Calculations with VASP, using r2SCAN, are employed to determine the biaxial strain in the (001) plane at which the density of Mg3CdO4 (Pm-3m) equals 4.984 g/cm³ to within 0.010 g/cm³. Calculations are, however, available only at -2, -1, 0, +1 and +2 %, so the answer must be drawn from these settings alone.

At 0 %, the calculation yields 4.889 g/cm³.

-2 % is the setting taken next. The reasoning is straightforward: the value is at present too low, and stretching a crystal usually lowers its density. At -2 % the calculation gives 5.008 g/cm³.

The results at -2 % and 0 % fall on either side of the target. A run at the intermediate setting -1 % gives 4.949 g/cm³.

Between the neighbouring settings -2 % and -1 % the result passes through the target of 4.984 g/cm³, but neither setting brings it within the tolerance. The nearest result is that of -2 %, namely 5.008 g/cm³. Interpolating linearly, the target would be reached at approximately -1.6 %.